## Re7Mo3 (P3m1): solving for the pressure at a wanted mean nearest-neighbour distance

For Re7Mo3 (P3m1), I searched for the pressure that gives a mean nearest-neighbour distance of 2.7588 Å within 0.0010 Å, using SevenNet-l3i5 in SevenNet. There are no runs outside 0, 2.5, 5, 7.5 and 10 GPa, so intermediate settings cannot be checked.

I began at 0 GPa and got 2.7644 Å. The last value is too high, and pressure usually brings the atoms closer together. The next setting is therefore 2.5 GPa, with a result of 2.7587 Å. That is close enough to 2.7588 Å to be within the tolerance, so no further runs are needed.